This protocol describes a search for the biaxial strain in the (001) plane at which the density of WO2 (P4_2/mnm) equals 10.50 g/cm³ within 0.03 g/cm³. All runs use PET-OMAD-S in UPET. In this protocol, the allowed settings are fixed to -1.2, 0, +1.2 and +2.4 %. Intermediate settings cannot be run.

The starting point is 0 %, with a result of 10.88 g/cm³.

Known from physics: stretching a crystal usually lowers its density. With the current value too high, the search moves to +2.4 % and obtains 10.51 g/cm³. Since this value is within the tolerance, we stop here, after two runs.